Searching crystals of space group P-6m2 that contain arsenic for a given elastic constant C44

Among 12 crystals of space group P-6m2 that contain arsenic, one with an elastic constant C44 of 146.20 GPa is sought, within 6.00 GPa. The elastic constant C44 comes from PBEsol runs in the unnamed code, one candidate after the other. Below is the mean nearest-neighbour distance for each candidate, as found in earlier calculations.

| candidate | mean nearest-neighbour distance (Å) |
|---|---|
| RbGe2AsBr2 | 2.95 |
| RbSn2AsBr2 | 3.11 |
| RbSr2AsBr2 | 3.21 |
| Sr2NiCuAs2 | 2.65 |
| Mo2SbAs | 2.58 |
| Ta2AsP | 2.54 |
| Ni2SbAs | 2.45 |
| K2ZnHgAs2 | 2.87 |
| K2ZnCdAs2 | 2.86 |
| Mo2AsP | 2.46 |
| RbPb2AsBr2 | 3.16 |
| Hf4BiAsP2 | 2.62 |

For crystals of space group P-6m2 that contain arsenic, earlier results link a larger mean nearest-neighbour distance to a lower elastic constant C44 in most cases, which helps pick the next candidate. The search starts with RbSn2AsBr2, which gives 19.26 GPa. That is too low, so the next candidate has a smaller mean nearest-neighbour distance: Hf4BiAsP2, at 2.62 Å. It gives 123.71 GPa. A linear estimate from the last two results gives a mean nearest-neighbour distance of about 2.51 Å. The closest remaining candidate is Ta2AsP, with 2.54 Å. It gives 205.00 GPa. Linear estimate: a mean nearest-neighbour distance of about 2.60 Å. Nearest remaining candidate: Mo2SbAs, at 2.58 Å. Result: 148.93 GPa. That matches 146.20 GPa within the tolerance. The search stops after four runs.